Calculations with LDA (GPAW 26.7.0) were used to establish which biaxial strain in the (100) plane brings the density of HfSnO4 (Cmmm) to 8.333 g/cm³, with a tolerance of 0.020 g/cm³. At -0.8, 0, +0.8 and +1.6 %, and at no other setting, runs could be performed.

Starting at +1.6 %, the calculation yields 8.135 g/cm³.
Because stretching a crystal usually lowers its density, a result that is too low points to 0 % as the next setting. That run gives 8.336 g/cm³.
This meets the target: at 0 % the value is 8.336 g/cm³, after two runs in total.